Problem: at which biaxial strain in the (001) plane does the volume per atom of WO3 (ReO3 type) reach 14.347 Å³, to within 0.040 Å³? We answer this with PBEsol calculations in VASP 6.6.1. Keep in mind that calculations are available only at 0, +1, +2 and +3 %, so the answer has to be one of these settings.

At 0 %, the first calculation yields 13.807 Å³. So far the result is too low. Recall that stretching a crystal usually gives it more volume. Following that, we try +1 % next and obtain 14.065 Å³.

Drawing a straight line through the last two results, we expect the target at about +2.1 %. The nearest setting we can use is +2 %, and it gives 14.325 Å³. The result lies within the tolerance, and we are done.